Adjustment of the biaxial strain in the (110) plane to reach a chosen density for Ga2Pt (antifluorite)

For Ga2Pt (antifluorite), we look for the biaxial strain in the (110) plane giving a density of 11.01 g/cm³, accepting results within 0.01 g/cm³. The calculations use PBEsol in Quantum ESPRESSO 7.5. Runs are possible at -3, -2, -1 and 0 % and at no other setting.

The search begins with a run at 0 %. The result is 10.72 g/cm³. At this point the result is too low. It is known that stretching a crystal usually lowers its density, so the search moves to −2 %, obtaining 10.91 g/cm³. Drawing a straight line through the two most recent points suggests about −3.1 %. The closest setting that can be used is −3 %, yielding 11.01 g/cm³. This meets the target of 11.01 g/cm³ within the tolerance, which concludes the search.

For reference, the runs are tabulated below in the sequence in which they were made.

```
strain (%)  density (g/cm³)
0                     10.72
−2                    10.91
−3                    11.01
```